Which of 14 crystals of space group P4/mmm has a Debye temperature of 579.3 K, within 20.0 K, is determined by calculating the Debye temperature of one candidate at a time with PBEsol in VASP 6.6.1. The candidates and their mean nearest-neighbour distance, known from earlier calculations, are as follows.

```
candidate  mean nearest-neighbour distance (Å)
TaCo2Rh                                   2.60
ScZrN2                                    2.25
Al2RhRu                                   2.57
Ca2SeO                                    2.72
SrCaS2                                    2.91
LuMgNO                                    2.23
TiVN2                                     2.07
NbCo2Ir                                   2.61
LuAlIn2                                   3.11
ReWO6                                     1.88
SrZrSeO2                                  2.38
Ta2Cu                                     2.57
Al2NiOs                                   2.54
TiGa                                      2.77
```

Within crystals of space group P4/mmm, earlier results associate a larger mean nearest-neighbour distance mostly with a lower Debye temperature, which guides the choice.

Starting with LuAlIn2, the calculated Debye temperature is 251.4 K.

As the result lies below the target, Al2NiOs is chosen next for its smaller mean nearest-neighbour distance of 2.54 Å. It yields 495.3 K.

A linear estimate from the last two results puts the target near a mean nearest-neighbour distance of 2.34 Å. The nearest remaining candidate is SrZrSeO2 (2.38 Å), which yields 430.4 K.

Against the rule of thumb, SrZrSeO2 lies further from the target than the previous candidate. The mean nearest-neighbour distance is therefore not the only factor, and the search goes on. Since the value falls short of the target, the search moves to a smaller mean nearest-neighbour distance and takes LuMgNO (2.23 Å). Its result is 579.5 K.

This meets the target within the tolerance, and the crystal sought is thus identified.